For 8 crystals of space group Pmn2_1, a quasiparticle mass enhancement of 1.044 is sought, within 0.006. One candidate at a time is calculated, using PBEsol+DMFT in w2dynamics 1.1.5 on the bands of Quantum ESPRESSO 7.5. For the structures, an earlier relaxation with r2SCAN was used. The calculations assume a paramagnet at 600 K. Values of maximum instantaneous d-shell moment from earlier calculations are available for all candidates. They are shown here.

```
candidate  max. instantaneous moment of a d shell (μB)
HfNiSi2                                           0.97
TiNiSiGe                                          1.64
TiCoSiGe                                          1.64
NiPtSiGe                                          0.99
CoPtSiGe                                          1.36
TiPtSiGe                                          1.63
NbRuO4                                            1.38
NiPtSi2                                           0.98
```

For crystals of space group Pmn2_1, earlier results indicate that maximum instantaneous d-shell moment and quasiparticle mass enhancement mostly rise together. The candidates are chosen with this in mind.

The search begins with CoPtSiGe. It gives 1.218.

The value is too high. The next candidate, NiPtSiGe, has a smaller maximum instantaneous d-shell moment (0.99 μB). For it, 1.114 is obtained.

The result is too high. A smaller maximum instantaneous d-shell moment is therefore sought. HfNiSi2 is chosen (0.97 μB), and it gives 1.042.

The target of 1.044 is met by this crystal. The search stops here.